Which of 12 crystals that contain aluminium has a heat capacity at 300 K of 13.0 J/(K·mol of atoms), within 0.3 J/(K·mol of atoms)? Candidates are calculated one at a time, using PET-OMAD-S in UPET.

The table below gives the known mean atomic mass of each candidate.

```
candidate   structure  mean atomic mass (u)
Ga3AlAs4        P-4m2                    67
TiAl2B6          R-3m                    19
Al2InAs3         P3m1                    66
LiAl2Pt       Heusler                    64
HfAl3          I4/mmm                    65
Al3Ag            Cmmm                    47
LiAlAu2       Heusler                   107
Al3Pt2          P-3m1                    94
AlAg3      Cu3Au type                    88
Al3Ni2          P-3m1                    40
AlBN2           P-4m2                    16
GaAl3As4        P-43m                    56
```

Among crystals that contain aluminium, a higher mean atomic mass mostly goes with a higher heat capacity at 300 K. Earlier results show this. The choice of candidate follows it.

Candidate one is Al2InAs3. Result: 22.8 J/(K·mol of atoms). Too high. AlBN2, with a lower mean atomic mass of 16 u, comes next. It yields 13.2 J/(K·mol of atoms). This is the crystal sought. The search ends.